**Tuning the mean nearest-neighbour distance of AlGaSe3 (C2/m) by pressure**

At which pressure does the mean nearest-neighbour distance of AlGaSe3 (C2/m) come to 2.466 Å, within 0.001 Å? The question is addressed by calculations with PBE, carried out in VASP 6.6.1. Because the runs were restricted to 0, 0.5, 1 and 2 GPa, intermediate settings are not considered here.

For the first run, at 0.5 GPa, the value obtained is 2.462 Å. As the result is too low and pressure usually brings the atoms closer together, the search moves to 0 GPa. That run gives 2.467 Å. The result is close enough to the target value of 2.466 Å, so the search ends after two runs. From interpolation between the runs, a value of exactly 2.466 Å is expected at about 0.100 GPa.